This brief searches 13 crystals of space group P3m1 that contain sulfur for a minimum direct gap of 3.620 eV within 0.090 eV. Candidates are calculated one by one with G0W0@PBE in VASP. The geometries used were relaxed with PBEsol in advance.

The table gives the known mean atomic mass for every candidate.

```
candidate   mean atomic mass (u)
Zn3CdS4                     54.6
Zn2SeS                      60.4
MgZnCd2S4                   55.3
Sc2CS                       33.5
LaYS3                       64.8
MgZnHgS3                    64.4
Zn4TeS3                     60.7
MgZn2S3                     41.9
ZnBeS2                      34.6
MgHgS2                      72.3
Zn3HgSe2S2                  77.3
KLiS2                       27.5
Al2CS                       24.5
```

Earlier results for crystals of space group P3m1 that contain sulfur show that those with a higher mean atomic mass mostly have a smaller minimum direct gap, which guides the choice. The first candidate is Zn3CdS4, with a minimum direct gap of 2.704 eV. Below target. Next is MgZn2S3, whose mean atomic mass is lower, at 41.9 u. It returns 3.639 eV. That matches the target of 3.620 eV within the tolerance, so this is the crystal looked for, found after two runs.